### Screening of point defects in crystals that contain gallium for a target substitution energy

The objective was a substitution energy of 2.544 eV, within 0.200 eV, from one of 10 point defects in crystals that contain gallium. Candidates were calculated one after another in VASP with PBEsol. Values of change in volume per atom for all candidates, taken from previous calculations, were as follows.

| candidate | crystal structure | defect | change in volume (%) |
|---|---|---|---|
| GaCuSn2O6 | R3 | Hg-doped, cell of 40 atoms | 2.0 |
| ScAlGaInO6 | R3 | Pb-doped, cell of 40 atoms | 1.3 |
| Y2Sc3GaN6 | P3m1 | Sr-doped, cell of 48 atoms | 0.9 |
| Ga2CuSiN4 | P-6m2 | B-doped, cell of 32 atoms | -0.1 |
| Al2Ga2SbAs3 | C2 | Si-doped, cell of 32 atoms | -0.1 |
| GaAgTe2 | I-42d | Li-doped, cell of 32 atoms | -0.5 |
| GaInN2 | I-42d | Pb-doped, cell of 32 atoms | 3.5 |
| AlGaIn2O6 | Cm | Zn-doped, cell of 30 atoms | 1.1 |
| Al3GaBiAs3 | R3m | Zn-doped, cell of 32 atoms | -0.7 |
| Al3GaO6 | R3 | Cl-doped, cell of 40 atoms | 4.9 |

Among point defects in crystals that contain gallium, earlier data showed change in volume per atom and substitution energy mostly rising together: a larger change in volume per atom usually meant a higher substitution energy. Candidates were picked accordingly.

Run one was done for Zn-doped AlGaIn2O6 and gave 1.552 eV. Too low. The next candidate, Hg-doped GaCuSn2O6, had a larger change in volume per atom (2.0 %) and gave 3.455 eV. By linear estimate, the target corresponded to a change in volume per atom of about 1.6 %. Pb-doped ScAlGaInO6 was the closest remaining match at 1.3 % and gave 2.442 eV. The requirement was met, and no further crystals were examined.